Our target is a volume per atom of 10.05 Å³ for AlGa3O6 (Cm), within 0.01 Å³, and the setting to vary is the strain along [010] under uniaxial stress. Each run is a PET-MAD-S 1.6+D3(BJ) calculation in UPET. Any answer has to come from a short list, since runs are available at -1.6, -0.8, 0, +0.8 and +1.6 % and nowhere in between.

We begin at 0 %, which yields 10.09 Å³. Because stretching a crystal usually gives it more volume, a value that is too high points towards −1.6 %. Running that setting yields 10.01 Å³. The linear estimate from the two latest runs is about −0.80 %. Running at −0.8 %, the nearest possible setting, gives 10.05 Å³. With 10.05 Å³ at −0.8 %, the target is met, after three runs in all.

Here, for completeness, are all the calculations in the order they were done.

```
strain (%)  volume per atom (Å³)
0                          10.09
−1.6                       10.01
−0.8                       10.05
```